### The pressure at which CdSnO2 (P4/nmm) reaches the wanted mean nearest-neighbour distance

You wanted to know what pressure brings the mean nearest-neighbour distance of CdSnO2 (P4/nmm) to 2.252 Å, give or take 0.002 Å. I ran PET-OMat-S calculations in UPET to find out. Bear in mind that the only settings available for runs are 0, 1.5, 3, 4.5 and 6 GPa.

I started at 4.5 GPa, which gave 2.231 Å. Because pressure usually brings the atoms closer together, a value that is too low tells you which side of the range to search. I therefore went to 3 GPa and got 2.242 Å.

A linear estimate from the last two points puts the target at roughly 1.6 GPa, so the next run was at 1.5 GPa, the closest available setting, giving 2.253 Å. That falls within the tolerance, so no further runs were needed.